### A search among crystals of four elements for a given minimum direct gap

Which of 9 crystals of four elements has a minimum direct gap of 3.9 eV, within 0.1 eV? The minimum direct gap is calculated for one candidate at a time with HSE06@PBE in GPAW 26.7.0. The crystal structures used here were relaxed beforehand with PBEsol.

The mean atomic mass of each candidate is already known:

| candidate | structure | mean atomic mass (u) |
|---|---|---|
| Al6SbAs3P2 | P31m | 47.5 |
| BaLi2Ta2O7 | I4/mmm | 52.1 |
| KSn2BiO6 | Amm2 | 58.1 |
| LaMg2TaO6 | R-3 | 46.4 |
| Ga4SbAsP2 | I-4 | 67.2 |
| SiGe2SnO8 | Immm | 35.0 |
| Li4BN2Cl | P4/mmm | 12.8 |
| Zr2InAuO6 | Pmm2 | 59.0 |
| Sr2ZrPbO6 | P4mm | 57.0 |

Among crystals of four elements, those with a higher mean atomic mass mostly have a smaller minimum direct gap. Earlier results show this. The search uses it. BaLi2Ta2O7 goes first and gives 4.4 eV. The result lies above the target. Next is KSn2BiO6, with a higher mean atomic mass of 58.1 u. It gives 3.9 eV. This crystal meets the target of 3.9 eV. The search stops here.